The aim was a mean nearest-neighbour distance of 2.207 Å for ZrSiS4 (I4_1/amd), to within 0.001 Å, by adjusting the pressure. The calculations used PET-OMat-S in UPET 0.3.1. Please keep in mind that only 0, 1, 2 and 4 GPa can be computed. Intermediate settings are not accessible.

At 0 GPa, the calculation gives 2.218 Å.

At this point the result is too high. It is known that pressure usually brings the atoms closer together, so the search moves to 1 GPa. This gives 2.213 Å.

Drawing a straight line through the two most recent points puts the target near 2.2 GPa, so the next run is at 2 GPa, the closest setting available, and it yields 2.207 Å.

This agrees with 2.207 Å within the tolerance, so no further runs are needed.